The goal is the strain along [001] under uniaxial stress at which CuAg (P2_1/m) has a transverse strain of 0.3 %, to within 0.1 %. Runs use PBEsol in SIESTA. Runs are restricted to -1.5, -0.75, +0.75 and +1.5 %, and no other settings can be requested.

We start at +1.5 % and obtain -0.5 %. The current result is too low, and a crystal that is stretched in one direction usually shrinks across it. The search therefore moves to +0.75 % and obtains -0.3 %. A straight line through the last two runs reaches the target at about -1.50 %. The nearest available setting is -1.5 %, which gives 0.6 %. From a linear estimate the target lies at about -0.75 %. Running at the nearest setting, -0.75 %, yields 0.3 %. That is close enough to the target of 0.3 %, and no further runs are needed.